For Zn3CdTe3Se (P3m1), the pressure is changed until the density is 5.98 g/cm³, within 0.02 g/cm³. All runs are done with Stillinger-Weber in LAMMPS. Only the values 0, 1.5, 3 and 4.5 GPa can be sampled in the calculations.

The search begins at 1.5 GPa, which gives 5.84 g/cm³.

The last value was too low. It is known that pressure raises the density. This points to 4.5 GPa as the next setting. The run gave 6.09 g/cm³.

The last two runs, joined by a straight line, point to about 3.2 GPa. At 3 GPa, the nearest available setting, the result is 5.98 g/cm³.

This value is close enough to the target. The search is complete after three runs.